The transverse strain of WMoTe4 (Cm) as a function of strain along [010] under uniaxial stress, with a search for a target value

For WMoTe4 (Cm), I want the strain along [010] under uniaxial stress that puts the transverse strain at −0.24 %, within 0.04 %. The runs use rev-vdW-DF2 in VASP 6.6.1. My calculations cover -1.6, -0.8, +0.8 and +1.6 % and nothing else.

The first run, at +1.6 %, gives −0.42 %. The value so far is too low. Since a crystal that is stretched in one direction usually shrinks across it, I moved to +0.8 %, which gave −0.22 %. This falls within the tolerance, so I ended the search. An interpolation between runs puts exactly −0.24 % at about +0.880 %.